# Finding the share of Zr replaced by Hf that gives ZrSiGe (F222) a chosen lattice parameter a

Our task is to find the share of Zr replaced by Hf at which ZrSiGe (F222) has a lattice parameter a of 5.116 Å, within 0.002 Å. Calculations with PBEsol, run in GPAW, will answer it. We can carry out runs at 0, 25, 50, 75 and 100 % and at no other settings.

The search opens with a run at 75 %, which gives 5.096 Å. This is too low, and a single run does not tell us which way to go. A second run at 100 % gives 5.088 Å. The result moved the wrong way, so the next run is at 25 %, in the opposite direction. It gives 5.117 Å. The search is finished, since this value is close enough to 5.116 Å. It took three runs. Interpolation between the runs places exactly 5.116 Å at about 27.4 %.